### Adjusting strain along [100] under uniaxial stress to reach a target volume per atom in Cd5HgSe6 (Cm)

At which strain along [100] under uniaxial stress does the volume per atom of Cd5HgSe6 (Cm) reach 28.558 Å³, within 0.020 Å³? We answer this with calculations using PBEsol in VASP. The available settings are -2.4, -1.2, 0, +1.2 and +2.4 %. Values between them cannot be run.

Starting at 0 %, the calculation gives 28.383 Å³. The next run uses +1.2 % and gives 28.471 Å³. This choice follows from two facts: the value so far is too low, and stretching a crystal usually gives it more volume. The linear estimate from the last two runs is about +2.4 %. At +2.4 %, the nearest available setting, the result is 28.555 Å³. This is within the tolerance, so the search ends.